**Finding the biaxial strain in the (001) plane that gives Ba2ZrTiO6 (P4/mmm) a chosen density**

Runs in VASP with PBEsol are used to find the biaxial strain in the (001) plane at which the density of Ba2ZrTiO6 (P4/mmm) comes to 6.41 g/cm³, to within 0.02 g/cm³. Runs are possible only at -2.4, -1.2, 0, +1.2 and +2.4 %.

First run at +2.4 %: the result is 5.99 g/cm³. The value so far is too low. Since stretching a crystal usually lowers its density, the next setting is +1.2 %, on the side this points to. It gives 6.09 g/cm³. The last two runs, joined by a straight line, point to about -2.6 %. The run is made at -2.4 %, the nearest setting, and gives 6.40 g/cm³. The run at -2.4 % gives 6.40 g/cm³, which meets the target of 6.41 g/cm³.